**Searching crystals that contain selenium for a chosen Debye temperature**

This example shows how to search 12 crystals that contain selenium for a Debye temperature of 210.7 K, to within 10.0 K, by calculating the Debye temperature of one candidate at a time with GFN1-xTB in tblite 0.8.0.

Before we begin, it helps to look at the volume per atom of each candidate, known from earlier calculations.

```
candidate,structure,volume per atom (Å³)
Be6TeSe5,Cm,17.783
CdPb5Se6,C2/m,26.128
Be4Te3Se,P-4m2,20.386
ZrSe2,Pca2_1,22.920
BeSe,zinc blende,17.012
Nb2Mo2Se5S,Pm,18.774
Nb2Mo2Se3S3,Pm,18.125
BeSe,rock salt,15.002
ZrSe2,P2_1/c,23.283
HfW3Se8,P1,20.286
LiW6Se8,R-3,19.571
Nb4Se3,R-3m,18.651
```

Among crystals that contain selenium, a larger volume per atom has mostly gone with a lower Debye temperature in earlier results, and this helps us decide what to try next.

The search starts with ZrSe2 (P2_1/c), for which we obtain 243.9 K.

Since the value is too high, we look for a larger volume per atom. CdPb5Se6 has 26.128 Å³, and its result is 202.3 K.

The result is near enough to 210.7 K, and this crystal is the one we wanted.